The goal is a Young's modulus of 122.32 GPa for Pt (fcc), give or take 2.00 GPa. The question is what pressure gets there. We use PET-OMAD-S calculations in UPET to find out. Runs were possible at a fixed set of settings only. These were 0, 2.5, 5 and 10 GPa.

The search begins at 0 GPa, with a result of 113.31 GPa. The first run sat at one end of the range of settings, and its value was too low. That leaves only settings on one side. The next run uses 2.5 GPa. It gives 122.69 GPa. That is within the tolerance, and the search ends.